## Finding the right thickness of a film with (10-10) faces for a chosen electron affinity in MgTe (wurtzite)

At what thickness of a film with (10-10) faces does the electron affinity of MgTe (wurtzite) reach 3.349 eV, to within 0.020 eV? Calculations with PBEsol+D3 in GPAW answer the question. Each structure had first been relaxed with r2SCAN, a separate method from that used for the calculations themselves. The choice is limited, as the calculations can be carried out only at 4, 7.9, 11.9 and 15.8 Å.

The first run, at 4 Å, gives 2.961 eV. The search began at an extreme setting, and the result came out too low. That leaves settings on one side only. Trying 11.9 Å next gives 3.401 eV. The runs at 4 Å and 11.9 Å fall either side of the target, so 7.9 Å, lying between them, comes next. The result is 3.350 eV. Close enough to the target of 3.349 eV, that result ends the search.